Candidates from crystals that contain indium with a prescribed band gap

The aim of this search is to identify, among 13 crystals that contain indium, one whose band gap equals 3.4 eV to within 0.1 eV. Each candidate was calculated individually with GPAW at the r2SCAN level. The atomic positions and cell parameters used were those obtained from a previous LDA relaxation. Known values of mean atomic mass for the candidates are collected in the table below.

```
candidate    structure  mean atomic mass (u)
AlInO3             R32                  38.0
GaInN2           P-4m2                  53.1
AlIn3B2As6          Cm                  70.2
Ga5InN6          P-3m1                  45.6
GaInBiAs          P3m1                 117.1
Al2GaInO6        P-3m1                  33.5
ScAl2InN4         P3m1                  33.7
GaInP2          Pmn2_1                  61.6
ZnIn2Se2S2        Cmm2                  73.9
InAlN2             R3m                  42.5
ScGaIn2O6           R3                  44.0
Al2In2SbAs3         Pm                  78.8
AlGa2InS6           R3                  47.4
```

For crystals that contain indium, earlier calculations indicate that the band gap is mostly smaller where the mean atomic mass is higher. This relation informed the order in which candidates were examined. The calculation for Al2In2SbAs3, the first candidate, gives 1.0 eV. Since the result is too low, a candidate with a lower mean atomic mass was selected, namely Al2GaInO6 (33.5 u), which gives 3.6 eV. The last two results, connected by a straight line, point to a mean atomic mass of around 37.0 u. Of those remaining, AlInO3 lies nearest at 38.0 u and yields 3.4 eV. The search thus ends with this crystal, whose value agrees with the target of 3.4 eV within the tolerance.